The density of states near the Fermi level of HfCo2Si2 (I4/mmm) was to be brought to 0.447 states/eV per atom, within 0.004 states/eV per atom, by choice of the pressure. The runs used PBEsol in CP2K. Relaxation of the structures had been done with PBE, ahead of the calculations listed here. Only the settings 0, 4, 8, 12 and 16 GPa were available for the runs.

The search began at 0 GPa, which gave 0.528 states/eV per atom. After the first run at an extreme setting gave a value that was too high, the search was limited to settings on one side. The result for 4 GPa was 0.504 states/eV per atom. The last two runs, joined by a straight line, met the target near 13.5 GPa. The next run used 12 GPa, as near as was available, and gave 0.465 states/eV per atom. A straight line through the last two runs reached the target at about 15.7 GPa. The nearest setting available, 16 GPa, gave 0.448 states/eV per atom. The result fell within the tolerance, and no further runs were needed.